# Determination of the pressure yielding a specified change in volume per atom for SiGe2Pb (P3m1)

Calculations with PBEsol in CP2K 2026.2 were used to find the pressure at which SiGe2Pb (P3m1) attains a change in volume per atom of −7.1 %, within 0.3 %. Results can be obtained at 1.5, 3, 4.5 and 6 GPa, and at no other settings.

Initially, a value of −2.7 % was obtained at 1.5 GPa.

Since the first run, at the outermost setting, gave too high a value, only one direction was left open. Accordingly, 4.5 GPa was examined next, and −7.1 % was obtained.

This result is within the tolerance, so the search was concluded.